Here's the question: at which strain along [001] under uniaxial stress does the uniaxial stress of ZrHfO4 (I4_1/a) reach 5.65 GPa, to within 0.60 GPa? We answer it with PET-OMat-S calculations in UPET. Before guessing, remember that the setting can only be -2.4, -1.2, +1.2 and +2.4 %, because those are the runs we are able to do.

The first run, at -2.4 %, gives -6.83 GPa. With the value too low, and given that more stretching needs more tensile stress, the next setting to try is +1.2 %. It gives 2.92 GPa. Drawing a straight line through these two points, the target falls at roughly +2.2 %. We go to +2.4 %, the closest setting we can use, and get 5.32 GPa. So we are within the tolerance of the target and can stop here.